Finding a crystal with a target Debye temperature among crystals of space group I4/mmm

This search runs through 10 crystals of space group I4/mmm, one PET-OMat-S calculation in UPET 0.3.1 at a time, until a Debye temperature of 327.40 K, within 9.00 K, turns up.

We already know the mean atomic mass for all candidates. Here are the values.

| candidate | mean atomic mass (u) |
|---|---|
| BaPt2B2 | 109.8 |
| Ta8Pt | 182.5 |
| Ni2Ir3Si10 | 65.0 |
| FeCo2Ni2 | 58.2 |
| Mn2Co3Pt2 | 96.7 |
| Na5Sr2Bi3 | 91.7 |
| SrLi2Si2 | 31.5 |
| Fe2CoCu | 58.5 |
| Zn4Ni3Cu | 62.6 |
| Li4MgBi3 | 84.9 |

Earlier results for crystals of space group I4/mmm show that those with a higher mean atomic mass mostly have a lower Debye temperature. This trend guides the choice of candidates.

First up is Zn4Ni3Cu, yielding 369.46 K.

Since the value lies above the target, we choose Li4MgBi3 for its higher mean atomic mass, 84.9 u. Its result is 190.16 K.

On a straight line, the target sits at a mean atomic mass around 67.8 u. We pick Ni2Ir3Si10, whose mean atomic mass of 65.0 u comes closest, and obtain 312.22 K.

The search rule and the data collected over three runs agree on where to look: a mean atomic mass between 62.6 u and 65.0 u. The list of untried candidates, however, holds nothing in that interval, and the search ends there. Of all the crystals tested, Ni2Ir3Si10 comes closest, with 312.22 K.